## Which of the crystals that contain germanium has the wanted longitudinal speed of sound

The search covers 12 crystals that contain germanium. The goal is a longitudinal speed of sound of 6.547 km/s, within 0.090 km/s. Each candidate is calculated in turn with HSE06 in the unnamed code.

The table below gives the volume per atom of each candidate, taken from earlier calculations.

| candidate | structure | volume per atom (Å³) |
|---|---|---|
| ZrNiGe2 | P4/nmm | 16.07 |
| SrPdGe3 | I4mm | 20.63 |
| ZrTi3Ni4Ge4 | P-43m | 15.18 |
| CaGeO3 | cubic perovskite | 10.39 |
| RuGe2 | I4/mcm | 15.27 |
| ZrMnIrGe | F-43m | 14.79 |
| WSiGe | I4mm | 14.14 |
| NbRuGe | P-6m2 | 15.13 |
| NiSiGe | P4/mmm | 14.13 |
| WMoSiGe3 | Amm2 | 14.49 |
| IrGe | Pnma | 15.33 |
| MnCoRhGe | F-43m | 13.13 |

Earlier results on crystals that contain germanium give a trend. Where the volume per atom is larger, the longitudinal speed of sound is mostly lower. The choice of candidate follows it.

1. The search starts with ZrTi3Ni4Ge4. The result is 6.404 km/s.
2. The result lies below the target. Next is NbRuGe, with a smaller volume per atom of 15.13 Å³. It gives 6.142 km/s.
3. NbRuGe moved the result the wrong way despite its volume per atom. The volume per atom does not decide everything. The search continues. As the last result is too low, WMoSiGe3, with a smaller volume per atom (14.49 Å³), was calculated next and gave 6.609 km/s.

This is the crystal sought. The search took three runs.